We have 13 crystals that contain tin and want the one whose mean nearest-neighbour distance is 2.7325 Å, within 0.0300 Å. Each candidate gets its own rev-vdW-DF2 calculation in CP2K 2026.2, one after another. Each candidate's mean atomic mass is already available, as listed here:

```
candidate           mean atomic mass (u)
Si3Sn4C (Pm)                       71.39
Zn3SnTe4 (P4/mmm)                 103.16
Sn4PbTe4S (I4/mmm)                122.45
ZrTa2SnS8 (P2)                     69.03
GeSnO4 (Cmmm)                      42.56
Ca2GaSn (Amm2)                     67.15
Cu2ZnSnS4 (I-4)                    54.93
TaSn (P6_3/mmc)                   149.83
PtSnS4 (P3m1)                      73.67
HgSnSe2 (P-6m2)                   119.31
GeSnSe2 (Pmn2_1)                   87.32
SnSeS (R3m)                        76.58
SrSnO3 (Imma)                      50.87
```

For crystals that contain tin, earlier results show that the mean atomic mass and the mean nearest-neighbour distance mostly rise together, with a higher mean atomic mass going along with a larger mean nearest-neighbour distance, and that guides the search. Beginning with ZrTa2SnS8, we get a mean nearest-neighbour distance of 2.4697 Å. Since that is too low, GeSnSe2, with a higher mean atomic mass of 87.32 u, is next. Result: 2.7120 Å. That settles it: this crystal is the one we were looking for.